At which strain along [11-20] under uniaxial stress does the minimum direct gap of MoSeS (R3m) reach 1.85 eV, within 0.01 eV? This is answered here by calculations with r2SCAN in VASP. The crystal structures were relaxed beforehand with PBE+D3(BJ), a different method from the one used for the values here. The data set covers the settings -2, -1, 0, +1 and +2 % and no others.

We begin at 0 %, where the calculation gives 1.78 eV. This is too low, and with only one run it is not yet clear which way to go. A second run is therefore made at -1 %, giving 1.81 eV. Drawing a straight line through the last two points gives about -2.3 % for the target. The nearest setting we can use is -2 %. It gives 1.85 eV. That result is close enough to the target of 1.85 eV, and no further runs are needed.